# Matching a required effective hole mass within crystals that contain zirconium

The search covers 11 crystals that contain zirconium. Target: an effective hole mass of 0.697 mₑ, tolerance 0.090 mₑ. Each candidate is calculated separately with r2SCAN+rVV10 in VASP 6.6.1. For each candidate, band gap is already available from earlier calculations:

| candidate | structure | band gap (eV) |
|---|---|---|
| ZrNCl | R-3m | 2.050 |
| ZrPCl | P3m1 | 2.123 |
| Zr3HfSe8 | P-4m2 | 0.677 |
| ZrHfS4 | P3m1 | 1.256 |
| Zr3N4 | I-43d | 1.866 |
| ZrSeS | P3m1 | 0.909 |
| Zr3HfS8 | P-4m2 | 1.167 |
| ZrTiI2N2 | Pmm2 | 0.774 |
| ZrHfSeS3 | P3m1 | 0.838 |
| ZrSiO4 | I-4m2 | 3.776 |
| ZrTiO4 | I-4m2 | 2.587 |

For crystals that contain zirconium, earlier results show that those with a larger band gap mostly have a larger effective hole mass. The next candidate is chosen on this basis. ZrTiO4 is calculated first. Its effective hole mass is 2.668 mₑ. The result is above the target, so the next candidate has a smaller band gap: ZrTiI2N2, at 0.774 eV. It gives 0.343 mₑ. A straight line through the last two results places the target at a band gap of about 1.050 eV. Of the remaining candidates, Zr3HfS8 is nearest, at 1.167 eV, and gives 0.417 mₑ. Since the value falls short of the target, ZrHfS4 is chosen next for its larger band gap of 1.256 eV. Result: 0.815 mₑ. Search closed without a match. The results so far and the search rule place the wanted crystal at a band gap between 1.167 eV and 1.256 eV. None of the untried candidates falls in that interval. Closest result: ZrHfS4, at 0.815 mₑ.